The task is to find, among 15 crystals that contain indium, one whose effective electron mass equals 0.258 mₑ within 0.010 mₑ. Calculations with r2SCAN+D3(BJ) in VASP are done one candidate at a time. For each candidate, the minimum direct gap has already been calculated. We collect these values here.

```json
[
  {"candidate": "In2Ge2O7 (Fd-3m)", "minimum direct gap (eV)": 2.160},
  {"candidate": "In6TeSe2S3 (Cm)", "minimum direct gap (eV)": 0.973},
  {"candidate": "Ga3In3Se4S2 (Cm)", "minimum direct gap (eV)": 1.174},
  {"candidate": "In8Te3Se3S2 (Pm)", "minimum direct gap (eV)": 0.711},
  {"candidate": "InSe (R3m)", "minimum direct gap (eV)": 0.822},
  {"candidate": "GaIn3Se4 (P3m1)", "minimum direct gap (eV)": 0.781},
  {"candidate": "In8Te4Se3S (P3m1)", "minimum direct gap (eV)": 0.408},
  {"candidate": "GaInSe2 (P-6m2)", "minimum direct gap (eV)": 1.013},
  {"candidate": "Ga2In2Se3S (Cm)", "minimum direct gap (eV)": 1.089},
  {"candidate": "InBAsN (Amm2)", "minimum direct gap (eV)": 1.284},
  {"candidate": "NbInF8 (Amm2)", "minimum direct gap (eV)": 4.908},
  {"candidate": "Ga7InSe8 (P3m1)", "minimum direct gap (eV)": 1.256},
  {"candidate": "Ga3InSe3S (P3m1)", "minimum direct gap (eV)": 1.120},
  {"candidate": "Al4In3As3P4 (R3m)", "minimum direct gap (eV)": 1.553},
  {"candidate": "In5BiSe9 (Cm)", "minimum direct gap (eV)": 1.429}
]
```

For crystals that contain indium, earlier results indicate that the minimum direct gap and the effective electron mass tend to rise together. This informs which candidate to try.

First, InSe is calculated. Its effective electron mass is 0.116 mₑ. Too low. We move to a larger minimum direct gap and select Al4In3As3P4, with 1.553 eV. There the value is 0.351 mₑ. On a linear estimate, the target corresponds to a minimum direct gap of about 1.264 eV. The nearest remaining candidate is Ga7InSe8, with a minimum direct gap of 1.256 eV. It yields 0.141 mₑ. A linear estimate from the last two results points to a minimum direct gap near 1.421 eV. The closest candidate left is In5BiSe9, with 1.429 eV. Its value is 0.396 mₑ. The value is too high. A smaller minimum direct gap is called for, so InBAsN comes next (1.284 eV). The result is 0.258 mₑ. This crystal meets the requirement, and the search ends.